What we want is the thickness of a hydrogen-capped film with (11-20) faces at which Si3Ge (R3m) has an ionisation energy of 4.76 eV, give or take 0.02 eV. To find it, we run PBEsol calculations in VASP. The runs available to us cover 3.9, 5.8, 7.8 and 9.7 Å, and nothing in between.

We start at 7.8 Å and get 4.65 eV. This falls short of the target. One result alone doesn't tell us which way to go, so a second run at 9.7 Å follows and gives 4.58 eV. That step went the wrong way, so we go to the other side, 5.8 Å, and get 4.77 eV. This one meets the target, since 5.8 Å gives 4.77 eV, and we needed three runs to get there.

Below is every run from the steps above, kept in the order they happened.

| thickness (Å) | ionisation energy (eV) |
|---|---|
| 7.8 | 4.65 |
| 9.7 | 4.58 |
| 5.8 | 4.77 |